Target: a mean nearest-neighbour distance of 2.1417 Å within 0.0030 Å for Ba2ZrTiO6 (P4/mmm). Variable: pressure. Calculations: PET-OMAD-S, UPET. The admissible settings are 0, 4, 8, 12 and 16 GPa, and no others.

Run 1 (0 GPa): 2.1747 Å.

It is known that pressure usually brings the atoms closer together. With the value too high, the search moves to 8 GPa, which gives 2.1418 Å.

That meets the target of 2.1417 Å within the tolerance, so no further run is needed.